**Finding the pressure at which KYS2 (R-3m) reaches a target minimum optical phonon frequency**

At what pressure does KYS2 (R-3m) reach a minimum optical phonon frequency of 106 cm⁻¹, within 1 cm⁻¹? Calculations with PBE in GPAW 26.7.0 can answer that, as follows. Only the following settings can be run: 0, 1, 2 and 3 GPa.

The first run, at 2 GPa, gives 112 cm⁻¹. Since the result is too high and a single run cannot tell the direction, I checked 1 GPa as well. The result there is 106 cm⁻¹. That is within tolerance of the target, so the search stops here.